The task is to identify which of 10 films with (11-20) faces reaches a minimum direct gap of 2.471 eV within 0.060 eV. Calculations with HSE06 in the unnamed code treat one candidate at a time. The table below lists the mean nearest-neighbour distance of every candidate, taken from earlier calculations.

\begin{tabular}{lrrr}
\hline
candidate & crystal structure & film & mean nearest-neighbour distance (Å) \\
\hline
BaNiF6(11-20) & R-3m & 11.0 Å & 1.89 \\
Zn2BeTeSe2(11-20) & P3m1 & 6.0 Å & 2.33 \\
Mg2Zn3TeSe4(11-20) & R3m & 6.2 Å & 2.47 \\
CaCu2S2(11-20) & P-3m1 & 11.5 Å & 2.42 \\
Ca2SF2(11-20) & P-3m1 & 9.7 Å & 2.39 \\
Sr2ScBiO6(11-20) & R-3 & 5.8 Å & 2.08 \\
Pb5Te3Se2(11-20) & R-3m & 8.9 Å & 2.95 \\
Zn2Cd2SeS3(11-20) & R3m & 6.0 Å & 2.38 \\
Hf2CN4(11-20) & P-3m1 & 5.3 Å & 1.70 \\
ZnInAsTe(11-20) & R3m & 4.3 Å & 2.51 \\
\hline
\end{tabular}

For films with (11-20) faces, earlier results indicate that the mean nearest-neighbour distance and the minimum direct gap mostly move in opposite directions: a larger mean nearest-neighbour distance tends to accompany a smaller value of minimum direct gap. The choice of candidates follows this. For Pb5Te3Se2(11-20), the first candidate, the calculation gives 1.541 eV. The result lies below the target. The search therefore moves to Mg2Zn3TeSe4(11-20), whose mean nearest-neighbour distance is smaller at 2.47 Å, and obtains 3.049 eV. From a linear estimate, the target corresponds to a mean nearest-neighbour distance of about 2.65 Å. The search continues with ZnInAsTe(11-20), whose mean nearest-neighbour distance of 2.51 Å is nearest, and obtains 2.535 eV. Taken together with the rule that guided the search, the results so far place the mean nearest-neighbour distance of the wanted crystal between 2.51 Å and 2.95 Å. None of the untried candidates has a mean nearest-neighbour distance in that interval, so the search ends here after three runs. The closest result was that of ZnInAsTe(11-20), at 2.535 eV.